The aim was to find the share of Sr replaced by Ba at which SrF2 (fluorite) has a shear modulus of 31.58 GPa, to within 0.40 GPa, using PBEsol calculations in VASP 6.6.1. The available runs are restricted to 0, 25, 50, 75 and 100 %, and intermediate settings were not computed.

We started at 0 %, which gives 34.45 GPa.

With the first run at an extreme setting giving too high a value, there was only one way to go, and 50 % was run next, giving 29.51 GPa.

From a straight line through the two latest points, the target should lie at about 29 %. The closest setting, 25 %, gives 31.76 GPa.

This is within the tolerance, which ends the search after three runs.